The question: at which biaxial strain in the (110) plane does the density of LaEuP2O8 (I-4m2) reach 4.83 g/cm³, within 0.01 g/cm³? Calculations with PET-OMat-S in UPET answer it. Only the settings -2, -1, 0, +1 and +2 % are open to us.

We begin at 0 %. The result is 4.85 g/cm³. At this point the value is too high. A known fact helps here: stretching a crystal usually lowers its density. It points the search toward +1 %. The value for +1 % is 4.82 g/cm³. The target was 4.83 g/cm³. This result lies within the tolerance, so we stop after two runs. Interpolation gives about +0.67 % as the setting for exactly 4.83 g/cm³.